The minimum direct gap of AlAs (zinc blende) should come to 1.947 eV (tolerance 0.008 eV). The biaxial strain in the (111) plane is varied, and each setting is calculated with PBEsol in VASP 6.6.1. Calculations are limited to -2, -1, 0, +1 and +2 %.

Run 1, at 0 %, yields 1.896 eV. With the value below target, the next run goes to -1 % to see the trend. It gives 1.951 eV. Close enough to 1.947 eV. Stopped after two runs. Exactly 1.947 eV lies at about -0.93 % by interpolation between runs.